A worked search: the basal-plane phonon-limited resistivity at 300 K of crystals of space group R32

Which of 13 crystals of space group R32 had a basal-plane phonon-limited resistivity at 300 K of 3.7 μΩ cm, within 0.5 μΩ cm? To find out, we calculated the basal-plane phonon-limited resistivity at 300 K of one candidate at a time, using PBEsol in the unnamed plane-wave code.

Earlier calculations had given us the Drude plasma energy for each candidate. The table below lists them.

```
candidate,Drude plasma energy (eV)
IrRu5,7.979
InCu5,7.888
TaAl5,3.839
Al5Mo,4.082
AgAu5,8.051
RhRu5,7.212
InPd5,4.700
InAg5,7.402
VW2N3,6.322
Al5W,4.306
VMo2N3,6.101
InAu5,7.503
PtRu5,5.884
```

We used a trend seen in earlier results for crystals of space group R32: those with a higher Drude plasma energy mostly had a lower basal-plane phonon-limited resistivity at 300 K. This guided which candidate we picked. The search started with IrRu5. The calculation gave 8.0 μΩ cm. The last value was too high, so we looked for a higher Drude plasma energy. With 8.051 eV, AgAu5 fit, and it gave 3.4 μΩ cm. Its result fell within the tolerance of the target, and we ended the search after two runs.